Ge3N4 (Fd-3m): adjusting share of Ge replaced by Si to reach a given mean nearest-neighbour distance

At what share of Ge replaced by Si does the mean nearest-neighbour distance of Ge3N4 (Fd-3m) reach 1.825 Å, within 0.004 Å? We answer this with PBEsol calculations in VASP. Only 0, 33.3, 66.7, 83.3 and 100 % can be used as settings for the runs.

We started at 33.3 %, which gives 1.853 Å. The value lies above the target, so a second point at 0 % was calculated to fix the direction. It gives 1.924 Å.

Wrong direction: the other side, at 66.7 %, yields 1.827 Å. That is within the tolerance of the target, so the search stops here.